# Minimum direct gap of AlGaO3 (R-3) and the thickness of a film with (0001) faces required for a given value

At what thickness of a film with (0001) faces does the minimum direct gap of AlGaO3 (R-3) reach 3.728 eV, within 0.010 eV? Calculations with LDA in CP2K are used to answer this. Before these calculations, the structures were relaxed with PBEsol. Only the settings 4.4, 8.8, 13.3 and 17.7 Å may be used for the runs.

The first calculation, at 4.4 Å, yields 2.826 eV. The search began at the end of the range. That first value was too low. So the remaining settings all lie on one side. Next comes 13.3 Å, which gives 3.703 eV. The last step went the right way but not far enough, so the next run is at 17.7 Å, further on. It gives 3.733 eV. The result meets the target within the tolerance, and the search stops here, after three runs.

The complete sequence of runs is tabulated below.

<table>
<tr><th>thickness (Å)</th><th>minimum direct gap (eV)</th></tr>
<tr><td>4.4</td><td>2.826</td></tr>
<tr><td>13.3</td><td>3.703</td></tr>
<tr><td>17.7</td><td>3.733</td></tr>
</table>